Which of these 11 films with (11-20) faces that contain sulfur has an ionisation energy of 5.47 eV, give or take 0.07 eV? One candidate at a time, PBE calculations in VASP answer that.

Based on earlier calculations, the candidates have the following mean nearest-neighbour distance:

```json
[
  {"candidate": "ZnHgTeS(11-20)", "crystal structure": "R3m", "film": "6.5 Å", "mean nearest-neighbour distance (Å)": 2.441},
  {"candidate": "SnPb2SeS2(11-20)", "crystal structure": "P3m1", "film": "6.4 Å", "mean nearest-neighbour distance (Å)": 2.659},
  {"candidate": "Cd2TeS(11-20)", "crystal structure": "R3m", "film": "8.9 Å", "mean nearest-neighbour distance (Å)": 2.598},
  {"candidate": "Zn3TeSeS(11-20)", "crystal structure": "P3m1", "film": "4.1 Å", "mean nearest-neighbour distance (Å)": 2.373},
  {"candidate": "Zn2SeS(11-20)", "crystal structure": "P3m1", "film": "7.9 Å", "mean nearest-neighbour distance (Å)": 2.336},
  {"candidate": "Zn4CdTe2S3(11-20)", "crystal structure": "R3m", "film": "8.3 Å", "mean nearest-neighbour distance (Å)": 2.391},
  {"candidate": "Ge4SnTe4S(11-20)", "crystal structure": "R3m", "film": "4.2 Å", "mean nearest-neighbour distance (Å)": 2.713},
  {"candidate": "K2Ge2CS(11-20)", "crystal structure": "P3m1", "film": "7.0 Å", "mean nearest-neighbour distance (Å)": 2.433},
  {"candidate": "NaNdS2(11-20)", "crystal structure": "R-3m", "film": "4.1 Å", "mean nearest-neighbour distance (Å)": 2.659},
  {"candidate": "GeSnTeS(11-20)", "crystal structure": "R3m", "film": "4.2 Å", "mean nearest-neighbour distance (Å)": 2.598},
  {"candidate": "BaAg2S2(11-20)", "crystal structure": "P-3m1", "film": "8.8 Å", "mean nearest-neighbour distance (Å)": 2.665}
]
```

The choice is guided by a trend seen in earlier results for films with (11-20) faces that contain sulfur: a larger mean nearest-neighbour distance mostly goes with a lower ionisation energy.

A first run on K2Ge2CS(11-20) yields 1.68 eV. With the last result too low, Zn2SeS(11-20) follows (mean nearest-neighbour distance 2.336 Å, which is smaller), and it gives 6.02 eV. Drawing a straight line through the last two points, the target sits near a mean nearest-neighbour distance of 2.348 Å. The closest remaining candidate is Zn3TeSeS(11-20) at 2.373 Å, which gives 5.78 eV. Too high. Moving to a larger mean nearest-neighbour distance, the next candidate is Zn4CdTe2S3(11-20) at 2.391 Å, giving 5.53 eV. With that, the search is over, since this crystal meets the target within tolerance.